My aim was to find the share of Cd replaced by Zn for which the lattice parameter a of CdTe (zinc blende) comes to 6.3151 Å with an accuracy of 0.0200 Å. I did this with LDA in the unnamed code. My calculations are limited to the settings 0, 25, 50, 75 and 100 %.

My first run, at 75 %, gave 6.0989 Å. The value was below the target, but with only one run I did not know in which direction to change the setting. I therefore tried 100 % next and got 5.9949 Å.

I drew a straight line through my last two results, which crosses the target near 23 %. The nearest setting available was 25 %, giving 6.3040 Å. That is close enough to the target of 6.3151 Å, and the search ended after three runs.